**Band gap of KNbO3 (R3m) as a function of pressure**

Here the band gap of KNbO3 (R3m) should come out at 2.099 eV, within 0.010 eV. The unknown is the pressure. We search for it with PBE runs in Elk. Structural relaxation was done first, with PBEsol, not with the method used for the values here. The available settings are 0, 2, 4 and 6 GPa. No others can be run.

Run one, at 0 GPa, returns 2.185 eV.

The first setting was the outermost one available. Its value was too high. So the remaining choices all lie on one side. We try 4 GPa next and obtain 2.034 eV.

Fit a straight line to the last two points. It meets the target at about 2.3 GPa. So the next run is at 2 GPa, the nearest setting, and gives 2.100 eV.

This meets the target of 2.099 eV. We stop here.